**Searching over strain along [100] under uniaxial stress for a target volume per atom in ZrO2 (Pca2_1)**

The task is to find the strain along [100] under uniaxial stress at which ZrO2 (Pca2_1) has a volume per atom of 11.737 Å³. A result within 0.020 Å³ counts. We use MACE-MPA-0 in MACE. The answer must come from the settings we can actually run. Those are -2.4, -1.2, 0, +1.2 and +2.4 %, and only those.

Our starting point is 0 %. There the value is 11.818 Å³. We are too high at the moment. Recall that stretching a crystal usually gives it more volume. This points us to -1.2 %, which gives 11.745 Å³. That is within the tolerance, so the search ends.